## A crystal with the wanted electron affinity among single layers

Task: among 13 single layers, locate one whose electron affinity lies within 0.05 eV of 4.91 eV. Each candidate gets its own vdW-DF-C09 calculation in SIESTA 5.4.2. Before these calculations, another method, PBE+D3(BJ), relaxes the crystal structures. Below, the table gives each candidate with its band gap from earlier calculations.

```
candidate       band gap (eV)
Zr2Hf3S10               1.037
MgZnI4                  2.172
MnBi2Te4                0.702
Al2Cu2Bi2S3Cl8          1.440
WMoSe4                  1.601
WMoS4                   1.829
MnReS4                  0.997
HfSnSe4                 0.624
Bi2Te3                  1.125
NiPtO4                  0.596
CdGeI4                  1.974
Mo2SeS3                 1.719
HfNCl                   2.246
```

The choice follows a trend from earlier results: in single layers, the band gap and electron affinity mostly move in opposite directions, so a larger band gap points to a smaller electron affinity. First candidate: Zr2Hf3S10. Its electron affinity comes out at 5.28 eV. We need a lower value and turn to Al2Cu2Bi2S3Cl8, with a larger band gap of 1.440 eV. It returns 4.94 eV. This crystal fits 4.91 eV, so the search closes after two runs.